The question is which of 12 sheets that contain sulfur reaches an electron affinity of 5.189 eV, with a tolerance of 0.060 eV. HSE06@PBE calculations in GPAW test one candidate at a time. The structures used here had earlier been relaxed with PBE+D3(BJ).

The table lists the band gap for each candidate, taken from earlier calculations.

| candidate | form | band gap (eV) |
|---|---|---|
| NbSeSBr2 | single layer | 2.33 |
| Pd3P2S8 | 3 layers | 2.63 |
| ZrHfS4 | 3 layers | 1.92 |
| Bi4Se3S3 | single layer | 1.47 |
| BiSbS2I2 | 2 layers | 2.29 |
| HgSbS3 | single layer | 2.17 |
| ZrHf2S6 | 2 layers | 2.01 |
| In2S3 | 2 layers | 1.59 |
| SnS2 | turned 180°, S over Sn | 2.22 |
| Li3AlGa2S6 | 3 layers | 3.05 |
| SiSn3S8 | single layer | 2.02 |
| GaS | turned 180°, S over Ga | 2.82 |

Among sheets that contain sulfur, a larger band gap mostly goes with a smaller electron affinity, according to earlier results. The choice of candidate follows this.

The first candidate is HgSbS3, and its electron affinity comes out as 4.672 eV. That lies below the target. Choosing a smaller band gap leads to ZrHfS4, at 1.92 eV, which gives 4.956 eV. The last two results, joined by a straight line, suggest a band gap of about 1.71 eV. Among the remaining crystals, In2S3 at 1.59 eV is closest. It gives 5.773 eV. After three runs, the search ends without a match. The results and the search rule point to a band gap between 1.59 eV and 1.92 eV, and none of the remaining untried candidates lies in that range. The closest was ZrHfS4, with 4.956 eV.